# Finding the strain along [001] under uniaxial stress at which Si (diamond) reaches a target volume per atom

Target: a volume per atom of 19.916 Å³ for Si (diamond), within 0.010 Å³. Setting to vary: strain along [001] under uniaxial stress. Each value is calculated with SCAN in GPAW 26.7.0. Only -1.6, -0.8, 0, +0.8 and +1.6 % can be used as settings.

Starting at -0.8 % gives 19.986 Å³.

The current result is too high. We know that stretching a crystal usually gives it more volume. So we move to -1.6 %. The result there is 19.915 Å³.

The result lies within the tolerance, so the search is over.